Selection of crystals of space group P31m that contain sulfur by formation energy

Which of 9 crystals of space group P31m that contain sulfur has a formation energy of -0.606 eV/atom, within a tolerance of 0.020 eV/atom? To answer this, the formation energy is computed for each candidate in turn with PBE in the unnamed plane-wave code.

For each candidate the volume per atom is known from prior calculations, as set out below.

```
candidate      volume per atom (Å³)
MgZn3Cd2Se3S3                 24.24
Cd6Te2SeS3                    29.84
Zn3Hg3TeSe3S2                 26.63
Zn6Te2SeS3                    23.71
Mg3Zn3TeSe3S2                 24.98
Cd3Hg3TeSe2S3                 29.24
Cd3Hg3Te2SeS3                 30.22
Mg2Zn3SnSe3S3                 24.73
Cd6TeSe2S3                    28.82
```

Earlier results for crystals of space group P31m that contain sulfur show that those with a larger volume per atom mostly have a higher formation energy, and this tendency guides the choice of candidates.

The initial candidate, Cd3Hg3TeSe2S3, gives a value of -0.383 eV/atom.

As the result is too high, Zn3Hg3TeSe3S2 is chosen next, its volume per atom of 26.63 Å³ being smaller. It produces -0.398 eV/atom.

Since the value exceeds the target, the search turns to a crystal with a smaller volume per atom, namely Zn6Te2SeS3 (23.71 Å³). The result is -0.624 eV/atom.

The value lies within the tolerance of the target, and the crystal sought has been identified after three runs.